MgSiN2 (Pna2_1): adjusting the share of Mg replaced by Zn to match a given lattice parameter b

Let us find the share of Mg replaced by Zn at which MgSiN2 (Pna2_1) reaches a lattice parameter b of 6.3262 Å, to within 0.0090 Å. We try settings one at a time, calculating each with VASP at the PBE level. Only the settings 0, 25, 50, 75 and 100 % are open to us, so we work with these.

We start at 75 %. The result is 6.3536 Å.

That is too high. From one run we cannot tell which way to go, so we try 100 % next. It gives 6.3100 Å. The target of 6.3262 Å lies between the results for 75 % and 100 %, which are neighbours among the available settings, but neither result is within the tolerance. The closest is 100 %, with 6.3100 Å. A straight line between the two results would reach the target at about 91 %.